**A search among crystals that contain zinc for a chosen effective electron mass**

To find a crystal among 13 crystals that contain zinc with an effective electron mass of 0.403 mₑ, within 0.010 mₑ, the candidates were calculated one by one with LDA, using VASP 6.6.1. These calculations were based on structures that had earlier been relaxed with r2SCAN. The table below lists the minimum direct gap of the candidates, as obtained in earlier calculations.

```
candidate,structure,minimum direct gap (eV)
HfZn2SiO6,R3,3.44
Zn4SiGeO8,P3m1,1.89
Zn5TeSe3S,Imm2,0.87
Zn3HgS4,P3m1,0.66
HfZnO3,R-3,4.15
MgZn2Te2Se,Cm,0.79
ZnCd7Se8,P3m1,0.35
ZnCO3,R-3c,4.58
Zn3HgSe2S2,Cm,0.30
ZnSiN2,R3m,0.85
Zn2SiSnO6,R3,2.18
Zn4Te2SeS,P3m1,0.31
CaMg2ZnCd2O6,Cm,1.25
```

Earlier results for crystals that contain zinc showed that those with a larger minimum direct gap mostly had a larger effective electron mass, and this guided the choice of candidates.

1. Starting with Zn5TeSe3S, the effective electron mass was found to be 0.088 mₑ.
2. This was too low, so a crystal with a larger minimum direct gap was tried next: HfZn2SiO6, with a minimum direct gap of 3.44 eV. It gave 0.366 mₑ.
3. A linear estimate from the last two results put the target near a minimum direct gap of 3.78 eV. The closest remaining candidate was HfZnO3 (4.15 eV), which gave 0.399 mₑ.

This was the crystal that had been sought, and the search ended there.